### Control of the in-plane stress of TaSi2C3 (P3m1) by biaxial strain in the (0001) plane

PBEsol calculations with VASP locate the biaxial strain in the (0001) plane giving TaSi2C3 (P3m1) an in-plane stress of 2.7 GPa (tolerance 0.5 GPa). Calculations are available only at -1, -0.5, +0.5 and +1 %.

The run at +1 % returns 4.7 GPa. The result so far is too high. Given that more stretching needs more tensile stress, +0.5 % is run next and yields 2.4 GPa. The result lies within tolerance, so the search stops after two runs. Between the runs, interpolation gives about +0.565 % for exactly 2.7 GPa.